How the biaxial strain in the (001) plane can be chosen to give TiAl (P4/mmm) a set c-axis product of resistivity and mean free path

For TiAl (P4/mmm), we look for the biaxial strain in the (001) plane that brings the c-axis product of resistivity and mean free path to 10.864 ×10⁻¹⁶ Ω m², allowing a deviation of 0.100 ×10⁻¹⁶ Ω m², and we do so by running optB88-vdW calculations in VASP. The only settings at which we can run the calculation are -3, -1.5, 0, +1.5 and +3 %.

At +3 %, the first calculation gives a value of 11.600 ×10⁻¹⁶ Ω m². A value that is too high at an end of the range tells us which way to go, since settings exist on one side only. The next step is +1.5 %, and this run gives 11.043 ×10⁻¹⁶ Ω m².

Since the last step helped but did not reach the target, we go further, to 0 %, where the calculation gives 10.798 ×10⁻¹⁶ Ω m². That falls within the tolerance, so no further runs are needed, and the search is complete after three runs.